Target density within crystals of space group Cm

Target: a density of 15.46 g/cm³ within 0.40 g/cm³, among 11 crystals of space group Cm. Each candidate is calculated in turn with EAM in LAMMPS. Already known mean atomic mass per candidate:

| candidate | mean atomic mass (u) |
|---|---|
| CoCu | 61.2 |
| FeCoNi4Pt3 | 103.9 |
| CoNiCu | 60.4 |
| Al5CoPt | 55.6 |
| TaAgPt3 | 174.8 |
| NiAgAuPd | 117.5 |
| CoPd2Pt | 116.7 |
| TiAu4Pt4 | 179.6 |
| Fe3Co2Ni2 | 57.5 |
| TaW2Mo2 | 148.1 |
| AlNiCu3 | 55.3 |

Earlier results for crystals of space group Cm show that a higher mean atomic mass mostly goes with a higher density. This guides the choice of candidates.

Starting with CoNiCu: density 8.85 g/cm³. Since the target is undershot, the next candidate is TaW2Mo2, whose mean atomic mass is higher at 148.1 u, and it returns 15.19 g/cm³. This crystal is the one looked for, and the search ends here.